Using PET-OMat-S+D3(BJ) in UPET, we search for the biaxial strain in the (0001) plane at which the mean nearest-neighbour distance of Mo2TeSeS2 (P3m1) equals 2.485 Å within 0.002 Å. The available runs cover -2.4, -1.2, 0, +1.2 and +2.4 %, and no other settings.

The calculation at 0 % comes out at 2.499 Å.

The current value is too high. We know that stretching a crystal usually moves its atoms apart. That points to −2.4 % as the next setting, and it gives 2.485 Å.

That is close enough to the target of 2.485 Å, and we stop after two runs.